This memo describes a search among 13 crystals that contain mercury for one with an effective electron mass of 0.227 mₑ, within 0.010 mₑ. Candidates are calculated one by one with r2SCAN in VASP 6.6.1.

The table below lists the band gap of each candidate, as known from earlier calculations.

| candidate | band gap (eV) |
|---|---|
| Mg5HgSe2S4 (Cm) | 2.06 |
| Zn3HgSe2S2 (Pmm2) | 1.13 |
| Zn2CdHgTe2Se2 (Cmm2) | 0.57 |
| Mg2BeCd2HgS6 (Pm) | 2.08 |
| Cu2HgSiTe4 (Pmn2_1) | 0.41 |
| CsYHgSe3 (Cmcm) | 1.84 |
| Rb2HgF4 (I4/mmm) | 2.35 |
| MgHgGe2As4 (I-4) | 0.31 |
| Zn5HgTe6 (Pm) | 1.19 |
| Cd2HgTe2Se (I-4m2) | 0.35 |
| Cd6HgTe6Se (Cm) | 0.78 |
| CdHg5Te6 (P1) | 0.83 |
| MgCd2HgS4 (Cm) | 1.52 |

Previous results for crystals that contain mercury suggest that a larger band gap is mostly accompanied by a larger effective electron mass. The next candidate is chosen on this basis.

The first candidate is Cd2HgTe2Se, whose effective electron mass comes out as 0.038 mₑ. To raise the result, the next crystal has a larger band gap: Zn3HgSe2S2, at 1.13 eV. Its calculation gives 0.122 mₑ. A linear estimate from the last two results places the target near a band gap of 2.10 eV. The closest remaining candidate is Mg2BeCd2HgS6, at 2.08 eV. Its result is 0.228 mₑ. This is the crystal in question, and no further candidates are examined.